**Finding a target Debye temperature among crystals that contain molybdenum**

Among 14 crystals that contain molybdenum, we look for a Debye temperature of 459.7 K, within 20.0 K. Calculations with MACE-MPA-0 in MACE test the candidates one after another.

The volume per atom of every candidate is known from earlier calculations. Here they are.

```
candidate	volume per atom (Å³)
ZrMoS2 (Pmm2)	16.000
Cs2TlMoF6 (Fm-3m)	22.710
Hf3Nb2MoN6 (P-3m1)	11.311
TiTaMoC3 (P3m1)	10.593
Ti3Al2MoN2 (P3m1)	13.107
Pt3Ir5WMo7 (Pm)	15.013
CrW2MoN4 (P-3m1)	9.681
TaMoC2 (P-6m2)	10.954
NbMo (P4/nmm)	16.843
NbRu4Mo (C2/m)	15.116
Al2FeCo4Mo (R-3m)	12.080
MoPb2 (P6_422)	22.556
ZrTiMoN3 (I4mm)	10.915
HfMoO5 (Pmc2_1)	18.327
```

A rule from earlier results applies to crystals that contain molybdenum. Those with a larger volume per atom mostly have a lower Debye temperature. So the volume per atom guides the choice.

The search begins with Hf3Nb2MoN6. It gives 437.8 K. Too low. We move to a smaller volume per atom and pick ZrTiMoN3 (10.915 Å³). The result is 572.2 K. The value is above the target. Next is TaMoC2, with a larger volume per atom of 10.954 Å³. It gives 474.9 K. It meets the tolerance. This crystal is the answer, found after three runs.